Calculations with PET-OMat-S, run in UPET 0.3.1, can tell us at which strain along [010] under uniaxial stress the volume per atom of Ni5Pt2IrSi8 (Pm) comes to 13.308 Å³, within a tolerance of 0.004 Å³. The calculations can only be carried out at a fixed set of settings, namely -1.6, -0.8, 0, +0.8 and +1.6 %.

Starting at 0 %, the calculation returns 13.273 Å³. The value so far is too low. Since stretching a crystal usually gives it more volume, the next setting to try is +0.8 %, on the side this points to. It gives 13.287 Å³. A linear estimate from the last two runs puts the target near +2.00 %. The nearest setting we can use is +1.6 %, and it yields 13.305 Å³. The value now falls within the accepted range around the target, so the search is complete after three runs.

The table below lists every run described above, in the order in which it was carried out.

<table>
<tr><th>strain (%)</th><th>volume per atom (Å³)</th></tr>
<tr><td>0</td><td>13.273</td></tr>
<tr><td>0.8</td><td>13.287</td></tr>
<tr><td>1.6</td><td>13.305</td></tr>
</table>